For 13 films with (100) faces, the minimum direct gap is calculated successively with PBEsol in the unnamed plane-wave code until one is found with a value of 1.74 eV, within 0.09 eV. Previous calculations have established the mean nearest-neighbour distance of each candidate, and these values are summarized in the table.

| candidate | crystal structure | film | mean nearest-neighbour distance (Å) |
|---|---|---|---|
| SiGeN2O(100) | P2_1 | 19.2 Å | 1.6902 |
| GaInAg2Se4(100) | I-4 | 9.0 Å | 2.4372 |
| Mg2ZnSe2S(100) | Cmc2_1 | 18.5 Å | 2.4139 |
| GaAg2BS4(100) | I-4 | 8.2 Å | 2.0873 |
| MgSb2O6(100) | P4_2/mnm | 4.7 Å | 1.9364 |
| NaScZn4N4(100) | P2/m | 11.5 Å | 2.0427 |
| MgZnHgTe3(100) | Imm2 | 11.2 Å | 2.6888 |
| KLaTi2O6(100) | I-42m | 5.5 Å | 1.9670 |
| Zn5Te2S3(100) | C2 | 4.5 Å | 2.2880 |
| Zn4CdTe4Se(100) | Imm2 | 6.4 Å | 2.5351 |
| Ga3In2As5(100) | I-4m2 | 8.2 Å | 2.4816 |
| Mg2AlAgS4(100) | I-42m | 11.3 Å | 2.2990 |
| ZnCd2Te3(100) | Imm2 | 8.9 Å | 2.6575 |

For films with (100) faces, the minimum direct gap has been found in most cases to decrease as the mean nearest-neighbour distance increases, which informs the selection of the next candidate.

1. For Zn5Te2S3(100), the first candidate, the minimum direct gap is found to be 2.19 eV.
2. As the result is too high, Ga3In2As5(100) is chosen next, its mean nearest-neighbour distance of 2.4816 Å being larger. It produces 0.91 eV.
3. A linear estimate based on the last two calculations gives a mean nearest-neighbour distance of approximately 2.3561 Å. The search continues with Mg2AlAgS4(100), whose mean nearest-neighbour distance of 2.2990 Å is the nearest available, and obtains 1.74 eV.

This crystal thus satisfies the condition of the search, which ends here.